**Search over biaxial strain in its plane for a set band gap of ZnCl2 (single layer)**

The band gap of ZnCl2 (single layer) should come to 4.557 eV (tolerance 0.007 eV). The biaxial strain in its plane is varied, and each setting is calculated with revPBE+D3(BJ) in GPAW 26.7.0. Calculations are limited to -2, -1, 0, +1 and +2 %.

At 0 % the result is 4.664 eV.

The value is above the target. To learn the direction, +2 % is tried next and gives 4.554 eV.

That is within the tolerance of the target, so the search stops here.